**Matching a required minimum direct gap within crystals that contain bismuth**

Among 10 crystals that contain bismuth, one with a minimum direct gap of 2.35 eV, within 0.10 eV, is sought. Calculations use HSEsol in the unnamed code, one candidate per run. The geometries used here come from an earlier relaxation with PBE. Known mean atomic mass for all candidates:

| candidate | structure | mean atomic mass (u) |
|---|---|---|
| ScBiO3 | R3c | 60.4 |
| KBa4Bi3O | I4/mcm | 136.8 |
| Mn2BiBr | P-6m2 | 99.7 |
| NaBiO2 | P2_1/m | 66.0 |
| Au2BiSbSe4 | Cc | 130.1 |
| AlBiO3 | R32 | 56.8 |
| Li2NbBiO6 | R-3 | 41.2 |
| Ca2BiBr | P-6m2 | 92.3 |
| Li7BiO6 | R3 | 25.3 |
| KTaBi2O6 | P4mm | 73.4 |

Within crystals that contain bismuth, earlier results link a higher mean atomic mass to a smaller minimum direct gap in most cases. The selection relies on this.

1. Mn2BiBr is calculated first. Its minimum direct gap is 0.53 eV.
2. Since the value falls short of the target, Li2NbBiO6 is chosen next for its lower mean atomic mass of 41.2 u. Result: 2.80 eV.
3. Joining the last two results by a straight line gives a mean atomic mass of roughly 52.8 u for the target. The closest candidate left is AlBiO3, with 56.8 u. It gives 2.10 eV.

The mean atomic mass window set by the results and the search rule, 41.2 u to 56.8 u, contains no untried candidate, so the search ends without a match. The closest result was for AlBiO3, which gave 2.10 eV.